Among 8 films that contain lead, one with an electron affinity of 3.793 eV to within 0.040 eV is sought. Each candidate in turn is calculated with HSE06@PBE in GPAW 26.7.0. Before these calculations, the structures were relaxed with PBE. Previous calculations provide the band gap for all candidates.

```
candidate,crystal structure,film,band gap (eV)
PbCO3(010),Pnma,7.9 Å,5.3
PbSeO3(001),P2_1/m,19.2 Å,4.2
Pb2TeSe(11-20),R-3m,9.0 Å,1.5
SnPbSeS(11-20),R3m,10.7 Å,1.0
CaPbB4C4(100),I422,5.4 Å,1.2
CdPbSeS(11-20),R3m,8.3 Å,2.1
PbSe(001),rock salt,15.5 Å,1.1
PbSbAsO6(11-20),P312,10.4 Å,3.8
```

Since earlier results for films that contain lead mostly pair a larger band gap with a smaller electron affinity, the candidates are chosen accordingly. First, PbSe(001) is calculated. Its electron affinity comes out as 3.665 eV. Since the value is too low, SnPbSeS(11-20) is chosen next for its smaller band gap of 1.0 eV. It yields 3.801 eV. This crystal is therefore the one sought, and the search ends.